Locating a required minimum direct gap among crystals of space group C2/m

The question is which of 15 crystals of space group C2/m has a minimum direct gap of 1.480 eV, within 0.100 eV. The minimum direct gap is calculated for one candidate at a time with PBE+D3(BJ) in the unnamed plane-wave code. The mean nearest-neighbour distance of each candidate is known from earlier calculations and is listed below.

```
candidate	mean nearest-neighbour distance (Å)
MgZnCl4	2.480
Zr3Hf2S10	2.546
CuAsBr4	2.636
W2SeS3	2.427
GeSnF8	1.865
Sc2Sb2Te3S3	2.685
PtSn2Se2S4	2.494
ZrHfS4	2.542
Zr3Se4S2	2.611
LiAsI4	2.876
SnSeS	2.636
ZrHfSi2O8	1.788
Zr2Cd2P3Cl3	2.576
GePbF8	1.901
Hf3GeO8	1.990
```

For crystals of space group C2/m, the minimum direct gap is mostly smaller where the mean nearest-neighbour distance is larger, according to earlier results. This relation informs the selection.

The search starts with Hf3GeO8, for which the calculation gives 2.384 eV. As the value is too high, a candidate with a larger mean nearest-neighbour distance is selected, namely MgZnCl4, with 2.480 Å. Its result is 4.538 eV. Contrary to the rule of thumb, the calculation for MgZnCl4 moved the result away from the target. The mean nearest-neighbour distance is thus not all that matters, and further candidates are examined. To bring the result down, a candidate with a larger mean nearest-neighbour distance is needed. The next calculation is for LiAsI4, with a mean nearest-neighbour distance of 2.876 Å, and gives 1.482 eV. The result matches the target of 1.480 eV within the tolerance, so this crystal is the one sought, found after three runs.